The task is to find, among 10 crystals that contain nickel, a crystal with a Sommerfeld coefficient of 18.118 mJ/(K²·mol of atoms) to within 0.600 mJ/(K²·mol of atoms). Each candidate is calculated in turn with PBEsol+DMFT in w2dynamics 1.1.5 on the bands of Quantum ESPRESSO 7.5. The crystal structures used here had been relaxed beforehand with a different method, PBEsol. The calculations assume a paramagnet at 600 K. The quasiparticle mass enhancement of each candidate is known from earlier calculations and is listed in the following table.

| candidate | structure | mass enhancement |
|---|---|---|
| SrTaNiAs2 | I-4m2 | 1.103 |
| NiBr3 | R-3c | 1.342 |
| CoNi2 | CdI2 type | 2.292 |
| BaNiSe3 | P6_3/mmc | 1.135 |
| Al4Co3Ni2Ru3 | P2/m | 1.534 |
| AlNiCuIr | Pmmm | 1.167 |
| Fe3Co4Ni | P-6m2 | 2.480 |
| Ni2Si | antifluorite | 1.241 |
| Ni2CuPt12 | I4/m | 1.225 |
| Co3Ni2Cu3 | P2/m | 3.069 |

Earlier results for crystals that contain nickel show that those with a larger quasiparticle mass enhancement mostly have a larger Sommerfeld coefficient, and this guided the choice of candidates.

1. Starting with NiBr3, the calculated Sommerfeld coefficient is 2.444 mJ/(K²·mol of atoms).
2. This is too low, so a crystal with a larger quasiparticle mass enhancement comes next: Co3Ni2Cu3, whose quasiparticle mass enhancement is 3.069. It gives 18.394 mJ/(K²·mol of atoms).

This crystal therefore meets the target of 18.118 mJ/(K²·mol of atoms), which completes the search after two runs.